Among 12 films with (110) faces, one with an electron affinity of 5.10 eV, within 0.10 eV, is sought. Candidates are calculated one at a time with PBE in VASP.

Earlier calculations supply the band gap of the candidates, which the table below collects.

| candidate | crystal structure | film | band gap (eV) |
|---|---|---|---|
| InAs(110) | zinc blende | 6.6 Å | 0.550 |
| Cs2PtBr6(110) | – | 8 Å, Br at the surface | 1.667 |
| YSc2In2N5(110) | C2/m | 9.4 Å | 0.651 |
| PbS(110) | rock salt | 8.5 Å | 1.409 |
| KCl(110) | CsCl type | 16.3 Å | 4.242 |
| AlInSbAs(110) | P222_1 | 4.4 Å | 1.276 |
| AlAs(110) | zinc blende | 6.0 Å | 0.337 |
| Ba2CaMoO6(110) | Fm-3m | 6.0 Å | 2.508 |
| AlN(110) | zinc blende | 9.3 Å | 2.574 |
| TaAlO4(110) | C2/m | 3.6 Å | 4.169 |
| Ca3BN3(110) | P4/mmm | 5.1 Å | 0.899 |
| Ga2O3(110) | C2/m | 12.0 Å | 1.810 |

Earlier results for films with (110) faces show that those with a larger band gap mostly have a smaller electron affinity. The choice of candidate follows this rule.

The search starts with AlN(110), which gives 3.08 eV. The result is too low, which points to a smaller band gap. The next candidate is therefore AlAs(110), with a band gap of 0.337 eV, and it gives 5.02 eV. This crystal matches the target, and the search ends here.